We have 11 crystals that contain silicon. We want one with a minimum direct gap of 1.3 eV, give or take 0.1 eV. Each candidate is calculated separately with revPBE in FLEUR MaX-R8.1. Keep in mind how the structures were prepared. They were relaxed earlier with PBEsol. We already know the mean atomic mass of each candidate. They are shown in the table below.

```
candidate,structure,mean atomic mass (u)
SrAlSiH,P3m1,36
SiGe,P3m1,50
HfSiSn2O8,Cmmm,48
RuSi,P2_13,65
Si2SnC3,I-4m2,35
Mg2SiO4,spinel,20
SiGeO4,P2_1/c,27
SrGaSiH,P3m1,47
SiGeO4,Cmmm,27
OsSi,P2_13,109
Si3Ge5Sn2,I-4m2,68
```

Earlier work on crystals that contain silicon gives us a hint. If the mean atomic mass is higher, the minimum direct gap is mostly smaller. We follow this hint when choosing.

First we calculate SiGeO4 (Cmmm). The result is 3.2 eV. The result is above what we want. We turn to RuSi, which has a higher mean atomic mass of 65 u. Its calculation gives 0.3 eV. A straight line through the last two results puts the target at a mean atomic mass of about 52 u. Of the remaining candidates, SiGe comes nearest (50 u), and it gives 0.6 eV. The value lies below the target. The next candidate should have a lower mean atomic mass. SrAlSiH has 36 u, and it gives 1.3 eV. That is a match. The crystal meets the target of 1.3 eV, and the search ends after four runs.